The question: which of 12 crystals of space group Cm has a minimum direct gap of 0.7 eV, within 0.1 eV? The minimum direct gap is calculated with TPSS in VASP, one candidate at a time. The atomic positions and cells had already been relaxed with PBE. We already know the mean atomic mass of every candidate. It is listed below:

\begin{tabular}{lr}
\hline
candidate & mean atomic mass (u) \\
\hline
Ge2Sn2Te3Se & 105.6 \\
GeSnSb4Se8 & 93.6 \\
Mg2Cd3TeSe4 & 82.9 \\
AlGa2InO6 & 37.7 \\
AlIn4SbP4 & 73.2 \\
Cd3Pb2TeSe4 & 119.5 \\
Y2Al3GaN6 & 34.4 \\
AlGa5As6 & 68.8 \\
AlB5P6 & 22.2 \\
AlIn4AsP4 & 68.5 \\
ZrTa2HgO8 & 65.1 \\
ScAl3O6 & 22.2 \\
\hline
\end{tabular}

Earlier results on crystals of space group Cm help here. Where the mean atomic mass is higher, the minimum direct gap is mostly smaller. The next candidate is chosen on this basis.

The search begins with AlIn4SbP4, which gives 0.2 eV.

We are below the target. We pick a crystal with a lower mean atomic mass. That is ZrTa2HgO8, with 65.1 u, and it gives 1.9 eV.

Drawing a straight line through the last two results gives about 70.8 u for the mean atomic mass. Of those left, AlGa5As6 (68.8 u) is nearest: 0.5 eV.

Too low. The next choice is AlIn4AsP4, whose mean atomic mass is lower, at 68.5 u. Its result is 0.7 eV.

This is the crystal we wanted. No further candidates are needed.